We want to find which of 8 crystals that contain boron has a band gap of 3.41 eV, within 0.10 eV. We calculate the band gap for one candidate at a time with TPSS in VASP 6.6.1. For the geometry, we rely on a prior relaxation with r2SCAN+rVV10.

Each candidate comes with a known mean atomic mass, listed in the table below.

```
candidate        mean atomic mass (u)
InB2N3 (Cmcm)                    29.7
AlBN2 (Pmm2)                     16.5
AlBAs2 (P-3m1)                   46.9
In3B3PN5 (P3m1)                  39.8
GaB2N3 (Cmcm)                    22.2
AlBN2 (P-3m1)                    16.5
AlB2N3 (Cmcm)                    15.1
B3SbN2 (R32)                     30.4
```

To choose the next candidate, I rely on earlier results for crystals that contain boron: those with a higher mean atomic mass mostly have a smaller band gap.

For the first candidate, In3B3PN5, we obtain 0.00 eV. This is below the target, so we pick a crystal with a lower mean atomic mass next: AlB2N3, with a mean atomic mass of 15.1 u. It gives 3.40 eV. The result falls within the tolerance, so this is the crystal the search is after.